The biaxial strain in the (0001) plane at which the in-plane stress of NaNbO3 (R-3) reaches −4.78 GPa, within 0.60 GPa, is sought. It is determined by calculations with r2SCAN in the unnamed code. Only the settings -2, -1, +1 and +2 % can be used for runs.

The first run, at −1 %, gives −3.03 GPa. The current value being too high, the next setting is taken on the side indicated by the fact that more stretching needs more tensile stress. At −2 %, −6.18 GPa is found. The results for −2 % and −1 %, two adjacent settings, bracket the target of −4.78 GPa, yet neither lies within the tolerance, so no setting can be given. Of the two, −2 % comes closest, with −6.18 GPa. The target is reached at about −1.6 % when a straight line is drawn between the two results.